**Finding a target mean nearest-neighbour distance among crystals that contain titanium**

Using MACE-MPA-0 in MACE, we calculate the mean nearest-neighbour distance of 8 crystals that contain titanium one at a time until one reaches 2.620 Å, within 0.020 Å.

Below we list the mean atomic mass of the candidates, known beforehand.

```
candidate      structure  mean atomic mass (u)
TiAl2BiO6         P4/mmm                 40.68
TiSnSe4             Imma                 80.41
NaLiTi4O6          P-3m1                 26.45
TiNbAl2Co2Pt2       Pmmm                 87.85
LuTiGe            P4/nmm                 98.49
ZrHfTi4N6             C2                 45.44
Ti3VC2N2            R-3m                 30.82
TiNb4VN6            P3m1                 46.21
```

Earlier results on crystals that contain titanium point to a trend: where the mean atomic mass is higher, the mean nearest-neighbour distance is mostly larger. This trend guides the choice.

For ZrHfTi4N6, our first candidate, the mean nearest-neighbour distance is 2.140 Å. Too low. A higher mean atomic mass should help, so we try TiNbAl2Co2Pt2 (87.85 u) and get 2.617 Å. That value matches the target, 2.620 Å, and the search ends after two runs.